**The biaxial strain in the (001) plane at which SrTl (CsCl type) reaches a given volume per atom**

We look for the biaxial strain in the (001) plane that brings the volume per atom of SrTl (CsCl type) to 32.399 Å³. A deviation of 0.100 Å³ is allowed. The method is PBEsol, in VASP. The available settings are -1.2, 0, +1.2 and +2.4 %, and no others.

At +1.2 %, the first run gives 33.093 Å³. The current value is too high. Physics tells us that stretching a crystal usually gives it more volume. This points to 0 %, which gives 32.579 Å³.

The value moved toward the target but did not reach it. A run further on, at -1.2 %, gives 32.102 Å³. Settings -1.2 % and 0 % are neighbours. The target 32.399 Å³ lies between their results. Neither result is close enough. 0 % comes closest, with 32.579 Å³. On a straight line between the two, the target is reached at about -0.5 %.